The task is to identify which of 14 crystals that contain tungsten has a formation energy of 0.1527 eV/atom, within 0.0300 eV/atom. The formation energy is calculated for one candidate at a time with PET-OMat-S in UPET 0.3.1.

The table below lists the volume per atom of each candidate, as known from earlier calculations.

```
candidate          volume per atom (Å³)
RhIrW2 (Pmma)                     15.06
TaNbWC3 (P3m1)                    11.05
W2C (Pbcn)                        12.66
Ti5W3 (Im-3m)                     16.27
Hf2WC3 (I4/mmm)                   11.74
CuPtW6 (Pm-3)                     15.64
TiW (R-3m)                        16.62
W5Mo2N7 (P-6m2)                   10.32
CoNiW2Si8 (P2/m)                  14.42
Ta2WSi3 (Cmcm)                    16.32
WP (zinc blende)                  20.02
WMo2N3 (P6_3/mmc)                 10.10
ZrWC2 (R-3m)                      11.55
PtIrW2 (Pmm2)                     15.35
```

Among crystals that contain tungsten, a larger volume per atom has in earlier results mostly gone with a higher formation energy. The choice of candidates is guided accordingly.

For Hf2WC3, the first candidate, the calculated formation energy is -0.6022 eV/atom. Since the result falls short of the target, the next candidate should have a larger volume per atom. This is WP (20.02 Å³), which gives 0.5653 eV/atom. From a straight line through the previous two results, the target should lie at a volume per atom of about 17.09 Å³. The nearest remaining crystal, TiW at 16.62 Å³, gives 0.2709 eV/atom. Drawing a straight line through the two most recent results gives a volume per atom of roughly 15.25 Å³. Among those left, PtIrW2 (15.35 Å³) is nearest and yields -0.2808 eV/atom. A linear estimate from the last two results places the target near a volume per atom of 16.35 Å³. The closest remaining candidate is Ta2WSi3, at 16.32 Å³. Its result is 0.1394 eV/atom. This is the crystal that was sought, and the search ends.